### Searching point defects in crystals that contain tungsten for a given change in volume per atom

Out of 12 point defects in crystals that contain tungsten, we want the one with a change in volume per atom of 1.129 %, give or take 0.200 %. Each candidate gets its own r2SCAN+D3(BJ) run in VASP.

First, the distance to the site's neighbours of each candidate. These come from earlier calculations.

```
candidate  crystal structure                      defect  mean distance to neighbours (Å)
NbW3SeS7                P3m1  Br-doped, cell of 36 atoms                            2.633
WS2                 P6_3/mmc  Se-doped, cell of 24 atoms                            2.524
WMo3Se8                P-6m2  In-doped, cell of 36 atoms                            2.727
W4TeSe7                   Pm                      25% Bi                            2.938
W2SeS3                  P3m1   P-doped, cell of 24 atoms                            2.404
W2Te2SeS                P3m1  Bi-doped, cell of 24 atoms                            2.855
NbW2MoSe8              P-6m2                    12.5% Bi                            2.743
W2Mo2TeS7               P3m1   N-doped, cell of 36 atoms                            2.010
WTeSe                 P6_3mc  Sb-doped, cell of 24 atoms                            2.716
TaWTeS3                 P3m1  Sb-doped, cell of 24 atoms                            2.628
NbWMo2Se8              P-6m2  Bi-doped, cell of 36 atoms                            2.861
W3MoSe8                P-6m2  Sb-doped, cell of 36 atoms                            2.738
```

Here is a useful trend. Among point defects in crystals that contain tungsten, when the distance to the site's neighbours is larger, the change in volume per atom is mostly larger too. Earlier results show this. We follow it. For P-doped W2SeS3, the change in volume per atom is -1.214 %. That's our starting point. That's below the target. We go for a larger distance to the site's neighbours: Sb-doped TaWTeS3, with 2.628 Å. Result: 3.236 %. Put a straight line through the last two results. It puts the target at a distance to the site's neighbours of about 2.522 Å. Of those left, Se-doped WS2 comes closest, at 2.524 Å. It gives 0.964 %. That is within the tolerance of the target. So we have found it, after three runs.